We search 11 films with (110) faces for one with a surface energy of 1.38 J/m², within 0.09 J/m², computing candidates one by one with LDA in SIESTA. The table below lists the mean nearest-neighbour distance for each candidate, as known from earlier calculations.

| candidate | crystal structure | film | mean nearest-neighbour distance (Å) |
|---|---|---|---|
| CdSe(110) | zinc blende | 10.8 Å | 2.5934 |
| TiN(110) | rock salt | 10.4 Å | 2.0343 |
| MgZnO2(110) | P4/mmm | 6.4 Å | 2.0845 |
| InCuTe2(110) | I-42d | 6.5 Å | 2.5815 |
| MnPtSb(110) | half-Heusler | 4.4 Å | 2.5111 |
| In(110) | bcc | 10.5 Å | 3.1416 |
| Cu(110) | fcc | 3.8 Å | 2.4013 |
| SnO2(110) | rutile | 13.5 Å | 2.0346 |
| HgSe(110) | zinc blende | 8.7 Å | 2.5875 |
| Li2ZnGe(110) | F-43m | 4.3 Å | 2.5285 |
| GeSnSe2(110) | Cmc2_1 | 8.3 Å | 2.6276 |

The choice is guided by earlier results for films with (110) faces: where the mean nearest-neighbour distance is larger, the surface energy is mostly lower. For Li2ZnGe(110), the first candidate, the result is 0.92 J/m². The value lies below the target. Next is MnPtSb(110), whose mean nearest-neighbour distance of 2.5111 Å is smaller, and it gives 1.42 J/m². The search is therefore over: this crystal meets 1.38 J/m².